# Finding a crystal with the wanted formation energy among crystals of space group R3

Our target is a formation energy of -2.62 eV/atom, within 0.10 eV/atom, among 13 crystals of space group R3. The formation energy is calculated one crystal at a time with PBEsol in Quantum ESPRESSO. For reference, these are the volumes per atom of the candidates from earlier calculations.

| candidate | volume per atom (Å³) |
|---|---|
| TiZn2SnO6 | 10.9 |
| V2InTlO6 | 23.8 |
| NaHgAs3O6 | 18.8 |
| Pt4Bi5P3 | 21.3 |
| Li2ZrWO6 | 10.7 |
| Mg2ZrTiO6 | 10.8 |
| Co3MoSi3Ge | 12.0 |
| Al3InO6 | 9.5 |
| TiCr3Si4 | 12.5 |
| NiRu3Si4 | 12.4 |
| Sc4Al3GaO12 | 10.2 |
| Co3RuSi4 | 11.2 |
| Zn2HgO3 | 13.4 |

Earlier results give a guide for crystals of space group R3: when the volume per atom is larger, the formation energy is mostly higher as well.

The first candidate is V2InTlO6, and its formation energy comes out as -1.60 eV/atom.

That is too high, so next we take a crystal with a smaller volume per atom: NaHgAs3O6, whose volume per atom is 18.8 Å³. It gives -1.07 eV/atom.

The rule of thumb fails for NaHgAs3O6, whose result moves away from the target. The volume per atom is not everything, so the search goes on. Since the result is above the target, we pick NiRu3Si4, with a smaller volume per atom of 12.4 Å³. Result: -0.65 eV/atom.

For NiRu3Si4, the value went the wrong way despite the rule of thumb. Clearly the volume per atom does not decide everything, and the search continues. Since the result is above the target, we pick Al3InO6, with a smaller volume per atom of 9.5 Å³. Result: -2.70 eV/atom.

That is within the tolerance, so the search is over.